**Matching a prescribed band gap within a set of crystals of space group Pm that contain nitrogen**

Using CP2K 2026.2 with PBE, band gap is calculated candidate by candidate to find which of 11 crystals of space group Pm that contain nitrogen reaches 0.99 eV within 0.10 eV.

As a starting point, the table below gives the mean nearest-neighbour distance of each candidate from earlier calculations.

```
candidate     mean nearest-neighbour distance (Å)
LaLuY2N3F3                                   2.30
Zr3HfNb2C3N3                                 2.26
ScGaInN3                                     2.05
Ta2NbCN2                                     2.09
Zr4Nb2C3N3                                   2.27
Zn6WTeN8                                     1.99
Ga2In2AsN3                                   2.09
Ge2SiN4                                      1.80
ZrHf3Nb2C3N3                                 2.24
YSc4Al3N8                                    2.15
ScAl3N4                                      1.92
```

Earlier results for crystals of space group Pm that contain nitrogen indicate that those with a larger mean nearest-neighbour distance mostly have a smaller band gap, which is used to guide the search.

1. The calculation for Ta2NbCN2 comes first and returns 0.00 eV.
2. Next is Zn6WTeN8, whose mean nearest-neighbour distance of 1.99 Å is smaller. Its result is 1.02 eV.

With this, the crystal sought is found after two runs.